Determination of the biaxial strain in the (110) plane that gives FeNi2S4 (spinel) a specified volume per atom

At which biaxial strain in the (110) plane does the volume per atom of FeNi2S4 (spinel) come to 14.04 Å³, within 0.01 Å³? Calculations with PBEsol, performed in VASP, are used to answer this. Calculations are available only at the following settings: -1.5, -1, -0.5 and 0 %.

The search begins at 0 %, which gives 14.11 Å³. The value so far is too high. Since stretching a crystal usually gives it more volume, the next run uses −1 %, which gives 13.97 Å³. Using a linear estimate from the last two runs, the target lies at about −0.50 %. The nearest available setting, −0.5 %, gives 14.04 Å³. The result is close enough to the target, and the search stops after three runs.

The following table records all runs described above, in chronological order.

| strain (%) | volume per atom (Å³) |
|---|---|
| 0 | 14.11 |
| −1 | 13.97 |
| −0.5 | 14.04 |